## Search over strain along [110] under uniaxial stress for a target transverse strain in Rb2SnCl6 (Fm-3m)

The search described below seeks the strain along [110] under uniaxial stress at which Rb2SnCl6 (Fm-3m) has a transverse strain of -0.57 %, within 0.08 %, with every run done with r2SCAN in the unnamed plane-wave code. Runs are available at -3, -1.5, +1.5 and +3 % and at no other settings, which means the setting in question can only be one of these.

The initial run is made at +3 % and gives -0.78 %.

It is known that a crystal that is stretched in one direction usually shrinks across it. With the current value too low, this pointed the search toward +1.5 %, and the run there gave -0.39 %. No available setting met the tolerance. The target -0.57 % lies between the results for +1.5 % and +3 %, which are neighbours among the settings, but neither came close enough. The nearer of the two is +1.5 %, at -0.39 %, and a straight line between the two results reaches the target at about +2.2 %.